Goal: find the share of La replaced by Y at which the density of states near the Fermi level of LaS (rock salt) reaches 0.54 states/eV per atom, within 0.01 states/eV per atom. Calculations with PBE in Quantum ESPRESSO answer this. Calculations are available at 0, 33.3, 66.7 and 100 % and at no other settings.

First run at 33.3 % gives 0.52 states/eV per atom.

Too low. With one point the direction is unknown, so the next run is at 0 %, giving 0.54 states/eV per atom. Target reached within the tolerance after two runs, so no further runs are needed.